Which of the films that contain tellurium has the wanted ionisation energy

Calculations with PBEsol+D3(BJ) in GPAW 26.7.0 are used to find which of 9 films that contain tellurium reaches an ionisation energy of 4.88 eV, within 0.03 eV. We go through the candidates one by one. The crystal structures were relaxed beforehand with r2SCAN, a different method from the one used for these values.

Earlier calculations provide a useful starting point. The table lists the band gap of every candidate.

```
candidate         crystal structure    film  band gap (eV)
ZnHgTeSe(11-20)                P3m1   6.5 Å           1.37
Cd2TeSe(100)                 P4/nmm   8.3 Å           0.91
B2Te5(100)                     I4/m   7.6 Å           0.84
Mg2Zn4Te3S3(010)                 Cm   6.2 Å           2.40
Ag4TeSe(010)                     Pc   8.7 Å           0.57
MgTe(110)                 rock salt  12.5 Å           0.59
Cd3Te2Se(010)                  Imm2  20.2 Å           0.86
MgHg2Te2S(11-20)               P3m1   6.7 Å           1.11
Zn2TeSe(11-20)                 P3m1   8.4 Å           1.90
```

For films that contain tellurium, earlier results suggest a pattern. Where the band gap is larger, the ionisation energy is mostly higher as well. We let this guide the search. The search opens with MgTe(110), whose ionisation energy turns out to be 4.80 eV. The result falls short of the target. So we look for a larger band gap and take B2Te5(100), with 0.84 eV. Its result is 4.67 eV. The result for B2Te5(100) moved away from the target, against the rule of thumb. So the band gap is not all that matters. The search goes on. We are below the target, so the next crystal should have a larger band gap. ZnHgTeSe(11-20) fits, with 1.37 eV, and gives 5.55 eV. A linear estimate from the last two results points to a band gap of about 0.97 eV. Among the remaining crystals, Cd2TeSe(100) is closest at 0.91 eV, and it yields 4.85 eV. The result lies within the tolerance, so we have found the crystal we wanted after four runs.